Choosing the biaxial strain in the (110) plane for a set density in BeO (zinc blende)

Wanted is the biaxial strain in the (110) plane at which the density of BeO (zinc blende) comes to 3.02 g/cm³, give or take 0.01 g/cm³. The answer comes from calculations with SevenNet-0 in SevenNet. The available settings are limited to -1, 0, +1 and +2 %.

The first run, at 0 %, gives 2.97 g/cm³. So far the value is too low. It is known that stretching a crystal usually lowers its density. This points to -1 % as the next setting. The result is 3.02 g/cm³. This is within the tolerance. The search ends.